Adjusting biaxial strain in the (001) plane in CsAgF3 (I4/mcm) until the density matches the target

I am searching for the biaxial strain in the (001) plane that brings the density of CsAgF3 (I4/mcm) to 5.599 g/cm³, within 0.008 g/cm³. Each run is an r2SCAN calculation in VASP 6.6.1. My runs have to be done at one of 0, +0.8, +1.6 and +2.4 %.

First setting tried: +2.4 %. Result: 5.485 g/cm³.
So far the result is too low. I know that stretching a crystal usually lowers its density, so the next setting to try was +0.8 %. It gave 5.599 g/cm³.
Close enough to 5.599 g/cm³. Search done.